We want the mean nearest-neighbour distance of VWC2 (Pmm2) to be 2.153 Å, give or take 0.001 Å. The setting we change is the biaxial strain in the (100) plane. Each run is a revPBE calculation in GPAW. Keep the available settings in mind. They are -2.25, -1.5, -0.75 and 0 %, and nothing in between.

We start at 0 %. The result is 2.168 Å. With the value too high, we look to what we know: stretching a crystal usually moves its atoms apart. This points to −1.5 %, which gives 2.153 Å. That is within the tolerance, so the search stops here.